**Screening crystals that contain strontium for a prescribed elastic constant C44**

We search 11 crystals that contain strontium for an elastic constant C44 of 67.49 GPa within 2.00 GPa. The elastic constant C44 of each candidate is calculated separately with MACE-MPA-0 in MACE 0.3.16.

Earlier calculations provide the volume per atom for every candidate. The following table collects these values.

| candidate | structure | volume per atom (Å³) |
|---|---|---|
| BaSrTaSnO6 | P4/mmm | 14.5 |
| SrPBr | I4mm | 31.4 |
| SrAs2O6 | P-31m | 13.0 |
| Sr2TiSnO6 | Fm-3m | 13.0 |
| SrGdCuO4 | I4mm | 12.8 |
| BaSrHfRuO6 | F-43m | 13.7 |
| Ba2SrSn3O9 | P-3m1 | 14.4 |
| SrNb2PbO6 | P4/mmm | 13.7 |
| BaSrNb2O6 | Fm-3m | 13.9 |
| BaSrRuO4 | I4mm | 15.0 |
| SrMgTe2 | R-3m | 31.7 |

Among crystals that contain strontium, a larger volume per atom mostly goes with a lower elastic constant C44. This is known from earlier results. We use it to choose the next candidate. The first candidate is BaSrTaSnO6, with an elastic constant C44 of 59.23 GPa. Since the value is too low, SrGdCuO4 is taken next for its smaller volume per atom of 12.8 Å³. The result is 67.71 GPa. The result agrees with the target of 67.49 GPa within the tolerance. This crystal is the one looked for.